The pressure that gives Li2O (antifluorite) a chosen elastic constant C44

The task is to find a pressure for Li2O (antifluorite). At that pressure, the elastic constant C44 should be 79.7 GPa, within 0.9 GPa. Calculations with PBEsol in VASP answer this. The settings at which a calculation may be performed are restricted to 0, 2.5, 5 and 10 GPa.

The first run is at 0 GPa. It gives 60.9 GPa. The first value was too low. It came from a setting at the end of the range. Every other setting lies on the same side. We try 5 GPa and get 71.1 GPa. A linear estimate puts the target near 9.2 GPa. The nearest setting available is 10 GPa. There the result is 79.6 GPa. The target is met within the tolerance. That ends the search after three runs.